The goal is a density of 6.997 g/cm³ for HfSeS (R3m), within 0.009 g/cm³, by adjusting the strain along [1-100] under uniaxial stress. The runs below were done with PET-OMat-S+D3(BJ) in UPET. Only the following settings can be run: -2.4, -1.2, 0, +1.2 and +2.4 %.

I started at 0 %, which gives 7.096 g/cm³. So far the result is too high, and because stretching a crystal usually lowers its density, the search moves to +2.4 %. That run gives 6.997 g/cm³. That is within tolerance of the target, so the search stops here.